Zr3HfO8 (P-4m2): finding the biaxial strain in the (001) plane that gives the wanted band gap

We want the band gap of Zr3HfO8 (P-4m2) to be 4.13 eV, give or take 0.02 eV. The setting we change is the biaxial strain in the (001) plane. Each run is a PBE calculation in CP2K 2026.2. Only a fixed set of settings can be run: -1.5, -0.75, 0, +0.75 and +1.5 %.

The first try is at 0 %, and it gives 4.08 eV. The result is too low. To see which way to go, we need a second run. At +1.5 % we get 3.79 eV. The value moved away from the target. We turn around and try −0.75 %. It gives 4.14 eV. The search ends here, after three runs, since this result meets the target within the tolerance. To hit exactly 4.13 eV, interpolation between the runs suggests about −0.625 %.